# Co8PdRu (P2/m): choosing the biaxial strain in the (010) plane to reach a given maximum atomic spin moment

I searched for the biaxial strain in the (010) plane at which the calculated maximum atomic spin moment of Co8PdRu (P2/m) equals 1.608 μB within 0.004 μB. All runs used rev-vdW-DF2 in VASP. I took the structures from an earlier relaxation with PBEsol. Only a fixed set of settings could be run, namely -3, -2, -1 and 0 %.

I began at 0 %, which gave 1.693 μB. Since the first result, taken at the outermost setting, was too high, only one direction was left to explore. The next run used -1 % and returned 1.670 μB. From a straight line through the previous two runs, I estimated about -3.7 %. The nearest setting available was -3 %, where the value came out as 1.611 μB. The result meets the target of 1.608 μB within the tolerance, which ended the search after three runs.